### Target mean nearest-neighbour distance of ZnSe (zinc blende) and the corresponding biaxial strain in the (001) plane

The question is at which biaxial strain in the (001) plane the mean nearest-neighbour distance of ZnSe (zinc blende) comes to 2.463 Å, within 0.001 Å. It was answered by calculations with r2SCAN using GPAW. Runs are restricted to the settings 0, +1.2, +2.4 and +3.6 %.

Initially, a value of 2.447 Å was obtained at 0 %.

Because stretching a crystal usually moves its atoms apart, a value that is too low indicates on which side the next setting should lie. Accordingly, +2.4 % was tried, with a result of 2.463 Å.

The value agrees with the target of 2.463 Å within the tolerance, and the search was therefore stopped after two runs.